The question here is at which pressure the volume per atom of AlGa5AsP5 (Cm) reaches 20.938 Å³, to within 0.020 Å³. We answer it with MACE-MPA-0 calculations in MACE 0.3.16. Any answer must be taken from the settings that can actually be run, which are 0, 0.5, 1 and 1.5 GPa.

At 0 GPa, the first value obtained is 21.224 Å³.
The current value is too high. It is known that pressure lowers the volume per atom, so 0.5 GPa is the sensible next step. The run at 0.5 GPa gives 21.077 Å³.
A straight line through the last two runs reaches the target at about 0.97 GPa. The nearest available setting is 1 GPa, which gives 20.943 Å³.
That is within the tolerance, and the search is complete.

Summary of runs, earliest first:

```json
[
  {"pressure (GPa)": 0, "volume per atom (Å³)": 21.224},
  {"pressure (GPa)": 0.5, "volume per atom (Å³)": 21.077},
  {"pressure (GPa)": 1, "volume per atom (Å³)": 20.943}
]
```